Finding the strain along [010] under uniaxial stress at which FeOsSb3As (Pm) reaches a target density

The density of FeOsSb3As (Pm) depends on the strain along [010] under uniaxial stress. Using PBEsol in VASP, we search for the setting that brings it to 9.717 g/cm³, within 0.020 g/cm³. Only the settings -3, -1.5, 0, +1.5 and +3 % can be used in the calculations.

We begin at 0 % and obtain 9.899 g/cm³. The value obtained so far is too high. Since stretching a crystal usually lowers its density, the next run uses +3 %, which gives 9.719 g/cm³. Since this is within the tolerance, the search is complete.